Target: a density of 6.17 g/cm³ ± 0.04 g/cm³ for GeTe (rock salt). Setting varied: biaxial strain in the (001) plane. Method: PBEsol, run in the unnamed code. Only the settings -3, -1.5, 0, +1.5 and +3 % are available for runs.

Starting at 0 %, the result is 6.46 g/cm³. The result so far is too high. As stretching a crystal usually lowers its density, the search moves to +3 %, which yields 6.09 g/cm³. The runs at 0 % and +3 % bracket the target. A run at +1.5 %, between them, gives 6.27 g/cm³. No setting meets the target. +1.5 % and +3 % are neighbours whose results bracket 6.17 g/cm³, but neither lies within the tolerance. The closer is +3 %, with 6.09 g/cm³. A straight line between the two reaches 6.17 g/cm³ at about +2.3 %.

In order, the runs were as follows.

| strain (%) | density (g/cm³) |
|---|---|
| 0 | 6.46 |
| 3 | 6.09 |
| 1.5 | 6.27 |